Solution: choosing the biaxial strain in the (0001) plane that gives CaLiAlF6 (P-31c) its wanted band gap

The task is to find the biaxial strain in the (0001) plane at which CaLiAlF6 (P-31c) has a band gap of 7.97 eV, within 0.01 eV. The runs use PBE+D3(BJ) in GPAW. All structures come from an earlier relaxation with PBEsol, a different method. Results can be obtained for -1.5, -0.75, 0, +0.75 and +1.5 %, and for no other settings.

The first run, at 0 %, gives 7.93 eV. The result lies below the target. To find the direction, a second run is made at −1.5 %: 8.01 eV.

Drawing a straight line through the last two results puts the target at about −0.75 %, so −0.75 % is run next and gives 7.97 eV. That result is close enough to the target of 7.97 eV, and the search stops after three runs.